The question is which share of Se replaced by Te brings the mean nearest-neighbour distance of In4Se3S (single layer) to 2.7289 Å within 0.0060 Å. It is answered by runs with r2SCAN in VASP 6.6.1. Runs are possible only at 0, 33.3, 66.7 and 100 %.

At 66.7 %, the first calculation gives 2.6613 Å. The result is too low, and one run cannot show the direction. So the next run is at 0 %, which gives 2.6060 Å.

The value moved away from the target, so the direction was wrong. A run on the other side, at 100 %, gives 2.7271 Å. This matches the target of 2.7289 Å within the tolerance. The search stops here.